Target: density of 11.78 g/cm³ (tolerance 0.50 g/cm³). Candidates: 14 crystals of two elements. Method: revPBE, SIESTA, one candidate per run. The following table lists the known mean atomic mass of each candidate.

```
candidate     structure  mean atomic mass (u)
Al2Au      antifluorite                 83.64
NaBr          CsCl type                 51.45
HgO           rock salt                108.29
Ba2N               R-3m                 96.22
TiN           rock salt                 30.94
Pd2Ge          P6_3/mmc                 95.16
TiMo               Cmmm                 71.91
TiAg             P4/nmm                 77.87
NiW3         Cu3Au type                152.55
NbRe2         CdI2 type                155.11
ZrO2             rutile                 41.07
WP              WC type                107.41
La5Sn3         P6_3/mcm                131.33
B4C                R-3m                 11.05
```

In earlier results for crystals of two elements, mean atomic mass and density mostly rise together: a higher mean atomic mass means a higher density. This informs which candidate is tried.

For NbRe2, the first candidate, the calculation gives 15.82 g/cm³. The value is too high. HgO, whose mean atomic mass is lower at 108.29 u, is calculated next and gives 11.82 g/cm³. Search complete: this crystal meets 11.78 g/cm³.